Tuning the uniaxial stress of LaGa2Ag3O6 (C2/m) through the strain along [100] under uniaxial stress

This page records a search for the strain along [100] under uniaxial stress that gives LaGa2Ag3O6 (C2/m) a uniaxial stress of -1.35 GPa, within 0.30 GPa. All runs were made with r2SCAN in the unnamed code. The runs are restricted to -2, -1, +1 and +2 %.

First, +2 % is tried. This gives 2.91 GPa. Because more stretching needs more tensile stress, a value that is too high indicates on which side the next setting should lie. The setting -1 % was taken and yielded -1.49 GPa.

With this, the target of -1.35 GPa is met within the tolerance, and the search is ended. Between the runs, interpolation gives about -0.90 % for exactly -1.35 GPa.